We seek the pressure for which the volume per atom of Ta4NbC5 (I4/mmm) equals 10.88 Å³ within 0.01 Å³. The calculations are done with PBE using CP2K 2026.2. Calculations could be carried out at 0, 2, 4 and 8 GPa and at no other settings.

A first calculation at 0 GPa returns 11.14 Å³. The value obtained so far is too high. Since pressure lowers the volume per atom, the search moves to 2 GPa. This run gives 11.08 Å³.

A straight line through the last two runs reaches the target at about 8.7 GPa. The nearest available setting is 8 GPa. It gives 10.88 Å³. The result is within the tolerance. No further runs are needed.